# Picking one of the crystals of four elements by its net spin moment per atom

Here we search 9 crystals of four elements for a net spin moment per atom of 0.95 μB. The tolerance is 0.07 μB. We calculate one candidate after the other with r2SCAN in the unnamed code. Before these calculations, the structures had been relaxed with PBEsol.

From earlier calculations, each candidate has a known density of states near the Fermi level. The table collects them.

| candidate | structure | DOS within 0.2 eV of the Fermi level (states/eV per atom) |
|---|---|---|
| Sr2ZrRuO6 | P4/mmm | 0.17 |
| SrHfFe2O6 | R32 | 0.37 |
| FeNi3PtRu3 | P-4m2 | 1.02 |
| Fe3CoAuPd | Amm2 | 0.58 |
| MnFeNiPt | R3m | 0.56 |
| TiNiBi2Te6 | R3 | 0.22 |
| SmCoAsF | P4/nmm | 1.17 |
| MnFeNi5Pt | Immm | 0.46 |
| Al2RuBiO6 | R3 | 0.38 |

Among crystals of four elements, a higher density of states near the Fermi level mostly goes with a larger net spin moment per atom, according to earlier results. That helps us pick the next candidate.

1. We begin with Fe3CoAuPd and get 1.82 μB.
2. This is too high, so we go to a crystal with a lower density of states near the Fermi level. That is Sr2ZrRuO6, with 0.17 states/eV per atom. Its result is 0.20 μB.
3. From the last two results, a straight line points to a density of states near the Fermi level of roughly 0.36 states/eV per atom. We take SrHfFe2O6, with 0.37 states/eV per atom, as the closest. It gives 0.91 μB.

The search is over after three runs: this crystal is the one we were looking for.